**Target uniaxial stress of Mg5In (P-62m) by varying the strain along [0001] under uniaxial stress**

At which strain along [0001] under uniaxial stress does the uniaxial stress of Mg5In (P-62m) reach 0.55 GPa, within 0.06 GPa? Calculations with PBE in VASP answer this. Runs are available only at -1.5, -0.75, +0.75 and +1.5 %.

The run at -0.75 % comes first and gives -0.30 GPa. The value so far is too low. Since more stretching needs more tensile stress, the next setting is +0.75 %, which gives 0.26 GPa. A linear estimate from the last two runs puts the target at about +1.53 %, so we run the closest setting, +1.5 %, and get 0.55 GPa. The target, 0.55 GPa, is met within tolerance, and the search ends.